At what biaxial strain in the (11-20) plane does the mean nearest-neighbour distance of Ba6In5N (R-3c) reach 2.89 Å, to within 0.01 Å? We answer this with calculations using PET-OMat-S in UPET. Only the settings -3.6, -2.4, -1.2 and 0 % can be computed. Intermediate values are not available.

Starting at 0 %, the result is 2.94 Å. As the current value is too high and stretching a crystal usually moves its atoms apart, the search moves to -1.2 %. This gives 2.93 Å. The last step went the right way but not far enough, so we go further, to -2.4 %. This gives 2.91 Å. A linear estimate from the last two runs puts the target at roughly -3.6 %. The nearest setting we can use is -3.6 %, and there the result is 2.89 Å. We are within the tolerance, so the search is complete.